# A crystal with a target minimum direct gap among crystals of space group Cm

I wanted to find, among 10 crystals of space group Cm, one with a minimum direct gap of 3.84 eV give or take 0.10 eV. Each candidate was calculated in turn with PBE in VASP. From earlier calculations I already had the formation energy of each candidate:

```
candidate	formation energy (eV/atom)
CsKH4SO5	-1.368
Al6Sb3AsP2	-0.326
AlGa4N5	-0.646
Y2ZrHfO7	-3.435
Li2CuTeS3I	-0.577
Si9Sn	0.053
Al5BP6	-0.468
AlGa3B2P6	-0.276
YSc3Al2N6	-1.486
RbKAu6S4	-0.333
```

In earlier results for crystals of space group Cm, the ones with a higher formation energy mostly had a smaller minimum direct gap, which is what I used here. First I calculated RbKAu6S4 and got 1.42 eV. To bring the value up, YSc3Al2N6 is chosen for its lower formation energy (-1.486 eV/atom). Result: 0.74 eV. That result for YSc3Al2N6 goes against the trend, so the formation energy alone doesn't decide it. I continued from this point. To bring the value up, Y2ZrHfO7 is chosen for its lower formation energy (-3.435 eV/atom). Result: 3.81 eV. This is the one, and the search ends here.